The question is at which pressure the lattice parameter c of ZrSiS4 (I4_1/amd) reaches 7.364 Å, within 0.002 Å. Calculations with MS-B86bl in VASP answer it. Calculations are available only at 0, 1, 2 and 4 GPa, so the answer must be chosen from these settings.

In the first run, at 1 GPa, the value obtained is 7.360 Å.

The value so far is too low. Since pressure usually shortens the lattice parameters, the next run uses 0 GPa, which gives 7.370 Å. No available setting meets the target. The results for 0 GPa and 1 GPa, which are neighbouring settings, bracket 7.364 Å, but neither lies within the tolerance. The closer is 1 GPa, with 7.360 Å, and a straight line between the two results reaches 7.364 Å at about 0.6 GPa.